Selection of a crystal from crystals that contain indium by its bulk modulus

A crystal with a bulk modulus of 78.91 GPa, to within 5.00 GPa, is to be found among 14 crystals that contain indium. Each candidate is calculated in turn with MACE-MPA-0 in MACE 0.3.16. The following table lists the candidates together with their mean nearest-neighbour distance, taken from earlier calculations.

```
candidate      structure  mean nearest-neighbour distance (Å)
InAuSe2             P3m1                                 2.61
ScInB2O6             R32                                 1.54
In2NiAg             P2/m                                 2.70
In3O4              Fd-3m                                 2.24
AlInO3              R-3c                                 1.96
GaIn3Sb3P             Pm                                 2.65
Ga3InP4               Cm                                 2.41
InCo2Sb             C2/m                                 2.56
Al2In5Sb7            R3m                                 2.78
InCu7O4             C2/m                                 1.90
Al4GaIn3O12           R3                                 1.94
LuInSi2O7             C2                                 1.74
Sc3Zn2InO8            Cm                                 2.04
InAs         zinc blende                                 2.68
```

A trend known from earlier results for crystals that contain indium was used: a larger mean nearest-neighbour distance mostly goes with a lower bulk modulus.

InAs is calculated first. A bulk modulus of 52.53 GPa is obtained. The last value lies below the target. Moving to a smaller mean nearest-neighbour distance, Ga3InP4 (2.41 Å) is calculated, and 76.92 GPa is obtained. The target of 78.91 GPa is matched within the tolerance by this crystal, and the search was closed after two runs.